Which of 9 films with (010) faces that contain sulfur has an ionisation energy of 4.93 eV, within 0.05 eV? The ionisation energy is calculated with LDA in CP2K, one candidate at a time.

We start from earlier calculations of the band gap. The table gives it for every candidate.

```
candidate,crystal structure,film,band gap (eV)
BiSbTe2S(010),Pm,14.7 Å,0.382
SnS(010),Pnma,8.1 Å,0.895
GeSnS2(010),Cm,7.8 Å,0.740
Zn3Hg2SeS4(010),Imm2,7.9 Å,1.000
Ge2TeS(010),Cm,10.0 Å,0.636
SnPb2S3(010),Immm,8.8 Å,0.488
Ga2S3(010),Cc,12.6 Å,1.795
K3S2Cl3O7(010),–,"8 Å, S at the surface",3.342
Ge3TeSeS(010),Cm,7.9 Å,0.769
```

The choice is guided by earlier results. For films with (010) faces that contain sulfur, a larger band gap mostly means a higher ionisation energy.

We start with Ga2S3(010), which gives 6.35 eV.

Too high. Next comes SnPb2S3(010), whose band gap is smaller at 0.488 eV. Its result is 4.31 eV.

Drawing a straight line through the last two points gives a band gap near 0.885 eV. SnS(010), at 0.895 eV, is the nearest remaining choice. It yields 5.20 eV.

A straight line through the two latest results hits the target at a band gap of roughly 0.772 eV. The best match left is Ge3TeSeS(010) with 0.769 eV. Its value is 4.97 eV.

The result matches the target within the tolerance. The search ends with this crystal after four runs.